At which share of P replaced by As does B2PN (R3m) reach a density of 4.058 g/cm³, within 0.080 g/cm³? We answer this with PBEsol calculations in VASP 6.6.1. The available settings are 0, 25, 50, 75 and 100 %, and runs are limited to these.

Starting at 25 %, the calculation yields 3.602 g/cm³.

That is too low, and one run does not show which way to go, so a second run follows at 0 %. It gives 3.175 g/cm³.

From a straight line through the two latest results, the target should lie near 52 %. The closest setting, 50 %, gives 4.004 g/cm³.

Since this falls within the tolerance, no further run is needed.